Calculations at the SevenNet-0 level in SevenNet 0.13.0 were used to locate the biaxial strain in its plane at which Mn2P2Te3S3 (single layer) attains a mean nearest-neighbour distance of 2.328 Å, to within 0.001 Å. Runs can be carried out only at 0, +1, +2 and +4 %, with no intermediate settings.

At 0 %, the initial run returns 2.325 Å. So far the value is too low. It is known that stretching a crystal usually moves its atoms apart, and the search therefore continues with +1 %, for which we obtain 2.328 Å. This agrees with the target of 2.328 Å within the tolerance, and the search therefore ends here.